A series of LDA calculations in Quantum ESPRESSO was undertaken to establish the thickness of a film with (010) faces at which the density of states near the Fermi level of Ta2NbCN2 (Amm2) lies within 0.01 states/eV per atom of 0.39 states/eV per atom. It should be noted that results can be obtained only at 4.6, 9.1, 13.7 and 18.2 Å.

The initial run was made at 4.6 Å and produced 1.06 states/eV per atom. The first run used the setting at one end of the range, and its value came out too high. That leaves only the settings on one side, so 9.1 Å is tried next. It gives 0.52 states/eV per atom.

As the last step did not go far enough, though in the right direction, the next setting was 18.2 Å. It produced 0.39 states/eV per atom. This lies within the tolerance of the target, and the search is concluded after three runs.

For reference, all runs reported so far are summarised in the table below, in order of execution.

\begin{tabular}{lr}
\hline
thickness (Å) & DOS within 0.2 eV of the Fermi level (states/eV per atom) \\
\hline
4.6 & 1.06 \\
9.1 & 0.52 \\
18.2 & 0.39 \\
\hline
\end{tabular}